The question here is which biaxial strain in the (001) plane gives Zr3HfO8 (Amm2) a band gap of 4.144 eV, within 0.010 eV, and we settled it with PBEsol calculations in GPAW. Calculations are available only at -1.5, -0.75, 0, +0.75 and +1.5 %, so the answer is limited to these settings.

We started at +1.5 %, which gives 3.757 eV. With the first run at an extreme setting giving too low a value, there was only one way to go, and 0 % was run next, giving 4.070 eV. That step went the right way but not far enough, so we moved further to -0.75 %, which gives 4.109 eV. A linear estimate from the last two runs points to about -1.42 %. We used -1.5 %, as near to this as possible, and found 4.138 eV. With 4.138 eV at -1.5 %, the target of 4.144 eV is met, and the search ends after four runs.

All of these runs are collected in the following table in the order in which they were carried out.

| strain (%) | band gap (eV) |
|---|---|
| 1.5 | 3.757 |
| 0 | 4.070 |
| -0.75 | 4.109 |
| -1.5 | 4.138 |